# Pressure and the Sommerfeld coefficient of Ti3SbO2 (P-3m1)

The task is to find the pressure at which the Sommerfeld coefficient of Ti3SbO2 (P-3m1) reaches 3.00 mJ/(K²·mol of atoms), within 0.01 mJ/(K²·mol of atoms). PBEsol+DMFT calculations in w2dynamics 1.1.5 on the bands of Quantum ESPRESSO 7.5 provide the answer. The structures are relaxed with r2SCAN first and then used as they are. The DMFT results are for the paramagnetic state at 600 K. The setup permits calculations at 0, 3, 6, 9 and 12 GPa and at no other settings.

The search begins at 0 GPa, which gives 3.09 mJ/(K²·mol of atoms). The search opens at the extreme end of the range, and the result there is too high. That leaves settings on one side only. We run 6 GPa next and obtain 2.94 mJ/(K²·mol of atoms). A linear estimate from the last two results points to roughly 3.6 GPa, so the next run goes to 3 GPa, the closest available setting, and returns 3.00 mJ/(K²·mol of atoms). That meets the target of 3.00 mJ/(K²·mol of atoms) within the tolerance, and the search stops.